### Locating a crystal with a given density among crystals that contain carbon

Using UPET with PET-OMat-S, we calculate the density of 14 crystals that contain carbon, one at a time, looking for a value of 7.26 g/cm³ within 0.30 g/cm³. The mean atomic mass needs no calculation, as it is known for all candidates. It is shown in the table below.

| candidate | structure | mean atomic mass (u) |
|---|---|---|
| Ta2NbC3 | I4/mmm | 82 |
| HfVWC3 | P-3m1 | 75 |
| Zr6CN5 | P2/m | 52 |
| Si2GeC5 | Cm | 24 |
| Si3C | R3 | 24 |
| TiRuWC | P6_3mc | 86 |
| Zr3TiC4 | Pm-3m | 46 |
| Si4Ge3C | Amm2 | 43 |
| Nb2PbC | P6_3/mmc | 101 |
| Si6GeC7 | I-4m2 | 23 |
| Co4AsC2Cl | P-6m2 | 46 |
| Hf3Al3C5 | P6_3/mmc | 61 |
| Zr5CN4 | I4/m | 52 |
| Si4Ge3C | P-43m | 43 |

For crystals that contain carbon, previous calculations suggest that the mean atomic mass and the density tend to rise together. We choose the next candidate on that basis. Our first candidate, Si4Ge3C (Amm2), gives 3.82 g/cm³. The value lies below the target, and the next choice is therefore HfVWC3, with a higher mean atomic mass of 75 u. Its result is 11.68 g/cm³. A straight line through the last two results puts the target at a mean atomic mass of about 57 u. Of the remaining candidates, Hf3Al3C5 comes nearest (61 u), and it gives 8.51 g/cm³. To bring the value down, we pick a crystal with a lower mean atomic mass: Zr6CN5, at 52 u. This gives 7.08 g/cm³. That matches the target of 7.26 g/cm³ within the tolerance, and the search is complete after four runs.